At which thickness of a film with (010) faces does the work function of Ta2VC3 (Immm) reach 3.638 eV, within 0.020 eV? Runs with PBE in CP2K answer this. Before these calculations, all structures had been relaxed with PBEsol. Only the settings 4.4, 6.5, 8.7 and 10.9 Å are available for calculation, and no values in between can be run.

At 8.7 Å, the first calculation gives 3.891 eV. Too high, but the direction is not yet clear from a single run. A second run at 10.9 Å gives 3.984 eV. That moved away from the target. The next run is on the other side, at 6.5 Å, and gives 3.818 eV. Right direction, too small a step. The next run, at 4.4 Å, gives 3.639 eV. Since the result is within the tolerance, the search ends.